The study seeks the pressure at which Na2S (antifluorite) has a mean nearest-neighbour distance of 2.739 Å, within 0.009 Å. We run PBEsol in GPAW 26.7.0 to find it. Runs are available at 0, 2, 4 and 8 GPa and at no other setting.

We start at 0 GPa and obtain 2.815 Å. It is known that pressure usually brings the atoms closer together. As the present result is too high, the search continues with 2 GPa and finds 2.761 Å.

Since the last step goes the right way but stops short, we move on to 4 GPa and get 2.718 Å. No available setting meets the tolerance. The neighbouring settings 2 GPa and 4 GPa bracket the target of 2.739 Å, yet both miss it. Of the two, 4 GPa comes closest at 2.718 Å. Linear interpolation places the target at about 3.0 GPa.